Runs with r2SCAN+D3(BJ) in VASP are used to find the biaxial strain in the (0001) plane at which Ga2In2Se3S (P3m1) reaches a density of 5.060 g/cm³. A deviation of up to 0.010 g/cm³ is accepted. The runs are limited to -2, -1, 0, +1 and +2 %.

At +1 %, the first run yields 4.997 g/cm³. So far the result is too low. Since stretching a crystal usually lowers its density, the next run uses -1 %. The result is 5.133 g/cm³.

A straight line through the last two runs reaches the target at about +0.1 %. The nearest available setting is 0 %. It gives 5.063 g/cm³. The tolerance is met, so the search ends. It took three runs in total.